Choice of pressure for a target volume per atom in FeCoAgPb (F-43m)

I ask at which pressure the volume per atom of FeCoAgPb (F-43m) reaches 16.2 Å³, within 0.1 Å³, and answer it with EAM calculations in LAMMPS 22 Jul 2025. Calculations can be done at 0, 3, 6 and 12 GPa and at no other settings.

Beginning with 0 GPa, I get 17.1 Å³. The value so far is too high. Since pressure lowers the volume per atom, I move to 6 GPa, which gives 16.3 Å³. The result falls inside the tolerance, and I stop the search at this point.